Target: a lattice parameter c of 6.953 Å for ThSeO (P4/nmm), within 0.010 Å. The setting varied is share of Se replaced by S, and each run is carried out with r2SCAN in the unnamed code. No intermediate settings are available, as runs are limited to 0, 25, 50, 75 and 100 %.

At 100 %, the initial run yields 6.773 Å. With the first run at the limit of the range giving too low a value, the remaining settings all lie on one side of it. Of these, 50 % is taken next. The result is 6.946 Å. The result is close enough to 6.953 Å, and the search stops here after two runs.